## Selecting from chlorine-doped crystals by their substitution energies

The aim of this search is to find which of 11 chlorine-doped crystals has a substitution energy of 0.66 eV, within 0.07 eV. The substitution energy is calculated with PET-OMat-S+D3(BJ) in UPET 0.3.1 for one candidate at a time.

The following table collects the distance to the site's neighbours of every candidate, taken from earlier calculations.

```
candidate  crystal structure                      defect  mean distance to neighbours (Å)
HgS                   P3_221  Cl-doped, cell of 24 atoms                             2.64
Sb2TeSe2                 R3m  Cl-doped, cell of 35 atoms                             3.08
ZnCdSeS                 Pmm2  Cl-doped, cell of 32 atoms                             2.72
Zn2SeS                   R3m  Cl-doped, cell of 32 atoms                             2.60
WS2                      R3m  Cl-doped, cell of 48 atoms                             2.48
SnSeS                   P3m1  Cl-doped, cell of 24 atoms                             2.79
BiSb3Te6                  P1  Cl-doped, cell of 30 atoms                             3.19
Mo4TeSeS6               P3m1  Cl-doped, cell of 36 atoms                             2.51
W2Mo2TeS7               P3m1  Cl-doped, cell of 36 atoms                             2.51
Zr2SeS3                 P3m1  Cl-doped, cell of 24 atoms                             2.68
HfSn2SeS5               P3m1  Cl-doped, cell of 36 atoms                             2.74
```

Among chlorine-doped crystals, earlier results show that those with a larger distance to the site's neighbours mostly have a lower substitution energy. This trend guided the choice of candidates.

Starting with Cl-doped SnSeS, the calculated substitution energy is -0.55 eV. The value falls short of the target, and the search therefore moves to a smaller distance to the site's neighbours. For Cl-doped WS2, with a distance to the site's neighbours of 2.48 Å, the result is 0.71 eV. The result agrees with the target of 0.66 eV within the tolerance, and the search among the crystals ends here.